Which of the crystals of space group P4mm meets a target maximum zone-centre phonon frequency without LO shift

One at a time, 12 crystals of space group P4mm are calculated with PBEsol in VASP 6.6.1 until one reaches a maximum zone-centre phonon frequency without LO shift of 309 cm⁻¹, within 20 cm⁻¹. For each candidate, the mean nearest-neighbour distance from earlier calculations is as follows:

```
candidate   mean nearest-neighbour distance (Å)
TaAl3Cu2                                   2.63
BaZr2PbO6                                  2.19
SrTiSnPbO6                                 2.10
SrHfSb2Se2                                 2.85
NaNbO3                                     2.04
Al3CuPtRh                                  2.59
Pd2SiGe                                    2.51
TiAlRhRu                                   2.59
CaNbNO2                                    2.00
LiZnAl                                     2.74
CaTiO3                                     1.97
Sr2HfTiO6                                  2.08
```

The choice draws on earlier results for crystals of space group P4mm: there, a larger mean nearest-neighbour distance usually comes with a lower maximum zone-centre phonon frequency without LO shift. Candidate one is Al3CuPtRh, at 353 cm⁻¹. Too high, so the search moves to a larger mean nearest-neighbour distance and takes TaAl3Cu2 (2.63 Å), which yields 304 cm⁻¹. With this result, the crystal sought is found after two runs.